Among 11 silver-doped crystals, we look for one with a change in volume per atom of 1.582 % within 0.090 %, calculating the change in volume per atom with PET-OMat-S in UPET 0.3.1 for one candidate at a time. The following table shows the distance to the site's neighbours of each candidate, taken from earlier calculations.

| candidate | crystal structure | defect | mean distance to neighbours (Å) |
|---|---|---|---|
| Ti3Au | Pm-3n | Ag-doped, cell of 32 atoms | 2.87 |
| Al4CuRu | I422 | Ag-doped, cell of 24 atoms | 2.65 |
| Al2Cu | CdI2 type | Ag-doped, cell of 27 atoms | 2.78 |
| Mg2ZnO3 | P-3m1 | Ag-doped, cell of 24 atoms | 2.28 |
| MgZn3O4 | P3m1 | Ag-doped, cell of 32 atoms | 2.24 |
| Cu2HgSiTe4 | I-42m | Ag-doped, cell of 40 atoms | 2.80 |
| Cu | fcc | Ag-doped, cell of 27 atoms | 2.61 |
| BeSe | zinc blende | Ag-doped, cell of 54 atoms | 2.52 |
| Mg2Zn3CdO6 | P3m1 | Ag-doped, cell of 36 atoms | 2.29 |
| LiPt7 | Fm-3m | Ag-doped, cell of 32 atoms | 2.80 |
| LiRh2As | Heusler | Ag-doped, cell of 32 atoms | 2.63 |

Earlier results for silver-doped crystals show that those with a larger distance to the site's neighbours mostly have a smaller change in volume per atom. This guides the choice of candidates. Our first calculation, for Ag-doped BeSe, gives a change in volume per atom of 2.128 %. This is too high, so we turn to a crystal with a larger distance to the site's neighbours: Ag-doped LiRh2As, with 2.63 Å, which gives 1.595 %. With this value within the tolerance, the search has found its crystal after two runs.